Setting the maximum zone-centre phonon frequency without LO shift of In2SiGeO7 (Cm) through the choice of biaxial strain in the (100) plane

For In2SiGeO7 (Cm), the biaxial strain in the (100) plane giving a maximum zone-centre phonon frequency without LO shift of 1001.9 cm⁻¹ within 0.5 cm⁻¹ is located with MACE-MPA-0 calculations in MACE. Calculations are available only at -1.5, -0.75, 0, +0.75 and +1.5 %.

Starting at +0.75 %, the result is 1005.7 cm⁻¹. This exceeds the target, and a single point does not show which way to move. A run at +1.5 % gives 1002.0 cm⁻¹. The target of 1001.9 cm⁻¹ is thus met within tolerance, after two runs.